# Screening of crystals that contain oxygen for a specified band gap

This memo sets out a search among 14 crystals that contain oxygen for a band gap of 0.91 eV within 0.10 eV, calculating one candidate at a time with WC in GPAW 26.7.0. Relaxed structures from PBE served as the starting point for these calculations. The mean atomic mass of each candidate is already known and is listed below.

| candidate | mean atomic mass (u) |
|---|---|
| NaNbO3 (R3c) | 33 |
| CuIrO3 (R-3c) | 61 |
| YTaNbAlO8 (P2) | 43 |
| SiGe3O8 (Cmmm) | 31 |
| Cd2GeSnO6 (R3) | 51 |
| ZnSiO3 (R-3) | 28 |
| NaLiNb2O6 (R3) | 31 |
| MgSnO3 (cubic perovskite) | 38 |
| RbBe2BO3F2 (R32) | 22 |
| PbZrO3 (P4mm) | 69 |
| NbBiO4 (P-4m2) | 61 |
| In2SiGeO7 (Cm) | 40 |
| KTaAlBiO6 (P4mm) | 55 |
| ScIn3O6 (Cm) | 49 |

Past results for crystals that contain oxygen suggest that a higher mean atomic mass mostly means a smaller band gap, and this is used to guide the search.

1. SiGe3O8 was calculated first and gives 1.80 eV.
2. The value exceeds the target. We therefore moved to MgSnO3, whose mean atomic mass is higher at 38 u, and obtained 0.86 eV.

This crystal fits the target, and the search stops here.